Finding the pressure that gives Y2TaN3O (Immm) a set density

The pressure is sought at which the density of Y2TaN3O (Immm) comes to 7.676 g/cm³ (tolerance 0.020 g/cm³). Method: vdW-DF3-opt1 in Quantum ESPRESSO. Runs can be made at 0, 5, 10 and 15 GPa only.

The first run, at 0 GPa, gives 7.338 g/cm³. Value too low. Since pressure raises the density, next: 5 GPa, giving 7.514 g/cm³. Drawing a straight line through the last two results gives roughly 9.6 GPa. The closest setting, 10 GPa, yields 7.679 g/cm³. This lies within the tolerance. Done after three runs.